For NaPd3 (I4/mmm), the question was at which biaxial strain in the (001) plane its density of states near the Fermi level would equal 1.29 states/eV per atom, within 0.01 states/eV per atom. It was answered with PBEsol calculations run in VASP. Runs were possible only at 0, +1, +2 and +3 %.

At 0 %, the first result was 1.15 states/eV per atom.

Starting from an extreme setting gave a value that was too low. With every remaining setting on one side, +2 % was tried next, and the result was 1.25 states/eV per atom.

A straight line through the last two runs reached the target at about +2.8 %. The nearest available setting was +3 %, which gave 1.29 states/eV per atom.

This met the target within the tolerance. In all, three runs were made.